# Determination of the biaxial strain in the (111) plane required for a given mean nearest-neighbour distance of MnCoSn2 (Heusler)

This section determines, by calculation with PBEsol in VASP 6.6.1, the biaxial strain in the (111) plane that gives MnCoSn2 (Heusler) a mean nearest-neighbour distance of 2.6951 Å to within 0.0080 Å. At settings other than -2.4, -1.6, -0.8 and 0 %, no runs could be done.

The calculation at −1.6 % serves as a starting point and gives 2.7090 Å. It is known that stretching a crystal usually moves its atoms apart. With the current value too high, the search therefore moves to −2.4 %, where the result is 2.6714 Å. The target of 2.6951 Å falls between the results for −2.4 % and −1.6 %, two adjacent settings, and outside the tolerance of both. The result for −1.6 %, 2.7090 Å, is the closer. Connecting the two results by a straight line gives about −1.90 % as the point where the target is reached.